Which of 15 films that contain arsenic has an ionisation energy of 4.6 eV, within 0.1 eV? We calculate the ionisation energy for one candidate at a time, with PBEsol in VASP 6.6.1.

Here is the mean nearest-neighbour distance of each candidate, as known from earlier calculations.

| candidate | crystal structure | film | mean nearest-neighbour distance (Å) |
|---|---|---|---|
| In2AsN(11-20) | R3m | 3.9 Å | 2.202 |
| Ga3In2As3P2(010) | Imm2 | 8.1 Å | 2.439 |
| GaAs(10-10) | – | 10 Å, As at the surface | 2.423 |
| AlB4As5(11-20) | R3m | 3.5 Å | 2.018 |
| Sr3As4(010) | Fdd2 | 13.3 Å | 2.757 |
| Ga3SbAs2(010) | Imm2 | 18.5 Å | 2.482 |
| AlGa2As2P(010) | Imm2 | 7.9 Å | 2.390 |
| In4AsPN2(100) | – | 8 Å, As at the surface | 2.222 |
| Ga2In3AsP4(010) | Imm2 | 8.1 Å | 2.437 |
| ZnGeAsP(11-20) | R3m | 3.9 Å | 2.281 |
| Al2Ga3SbAs4(11-20) | R3m | 4.1 Å | 2.425 |
| GaIn3As2P2(010) | Cm | 6.2 Å | 2.472 |
| Al2Ga2InAs5(11-20) | R3m | 4.1 Å | 2.421 |
| GaInAsP(11-20) | P3m1 | 8.1 Å | 2.421 |
| Al4Sb2AsP(010) | Cm | 8.3 Å | 2.457 |

The choice follows a trend from earlier results for films that contain arsenic: a larger mean nearest-neighbour distance mostly comes with a lower ionisation energy. First we calculate GaIn3As2P2(010). We get 5.1 eV. Above the target. Next comes Sr3As4(010), with a larger mean nearest-neighbour distance of 2.757 Å. It gives 3.4 eV. The linear estimate gives a mean nearest-neighbour distance of about 2.556 Å. Of the crystals left, Ga3SbAs2(010) lies nearest, at 2.482 Å. We get 4.5 eV. So this crystal is the one we want. The search ends.